### A set mean nearest-neighbour distance sought among crystals of four elements

Aim of this series: pick out, from 12 crystals of four elements, a crystal with a mean nearest-neighbour distance of 2.1258 Å within 0.0300 Å, calculating one candidate at a time with optB88-vdW in VASP.

The mean atomic mass of each candidate was already known:

```
candidate           mean atomic mass (u)
ZnBiAsSe (R3m)                       107
CoW2Si3Ge3 (I4mm)                     81
Sr2GaSbO6 (P4/mmm)                    46
Li2ScRhO4 (P-3m1)                     28
Pd3PtSi2Ge2 (Pm)                      89
Ba2ScBiO6 (R-3)                       62
AlIn2BN4 (Cm)                         40
SrZnCuGe2 (I-4m2)                     72
Na2BeSnS4 (I-4)                       38
LuYZrTa (Pmm2)                       134
Al2B2SbN3 (P-6m2)                     30
Al2InAsN2 (P3m1)                      45
```

Earlier results for crystals of four elements showed that those with a higher mean atomic mass mostly had a larger mean nearest-neighbour distance. This guided the choice of candidates.

Run 1 was on Al2InAsN2. The mean nearest-neighbour distance came to 2.0771 Å.

Result too low. Moved to a higher mean atomic mass with Sr2GaSbO6 (46 u): 2.1121 Å.

Its result lay within the tolerance, so this was the crystal looked for. The search ended after two runs.